Using PET-OMat-S in UPET 0.3.1, I looked for the strain along [1-100] under uniaxial stress at which the volume per atom of NaAlO2 (R-3m) equals 9.789 Å³ to within 0.006 Å³. I could only run the calculations at -1, -0.5, 0, +0.5 and +1 %, so the answer has to come from those settings.

My first run, at 0 %, gives 9.765 Å³. So far the value was too low. It is well established that stretching a crystal usually gives it more volume, so the next setting to try was +1 %, and it gave 9.823 Å³. A straight line through the last two runs reaches the target at about +0.41 %. The nearest setting available is +0.5 %, and it gives 9.793 Å³. This is within the tolerance, so the search is over.